Adjustment of the strain along [100] under uniaxial stress for a chosen transverse strain of HfSi (Pnma)

I searched for the strain along [100] under uniaxial stress at which the calculated transverse strain of HfSi (Pnma) equals 0.137 % within 0.030 %. All runs used SevenNet-0 in SevenNet. Only a fixed set of settings could be run, namely -1, -0.5, +0.5 and +1 %.

The starting point was +0.5 %, where the value came out as -0.188 %.

It is known that a crystal that is stretched in one direction usually shrinks across it. Because the current value was too low, this pointed to -0.5 % as the next setting, and the run there gave 0.155 %.

This is within the tolerance, so the search ended there after two runs.

Interpolating between the runs, exactly 0.137 % would be reached at about -0.448 %.